For Ti3VSi2Ge2 (Pm), we look for the biaxial strain in the (010) plane that brings the density to 5.46 g/cm³, within 0.02 g/cm³. The runs are done with PBEsol in VASP 6.6.1. Runs can only be done at -2.4, -1.2, 0, +1.2 and +2.4 %. Nothing in between is available.

A first run at +1.2 % gives a value of 5.53 g/cm³. So far the result is too high. It is known that stretching a crystal usually lowers its density. This points to +2.4 % as the next setting, and it gives 5.45 g/cm³. The target of 5.46 g/cm³ is met within the tolerance, and the search finishes after two runs.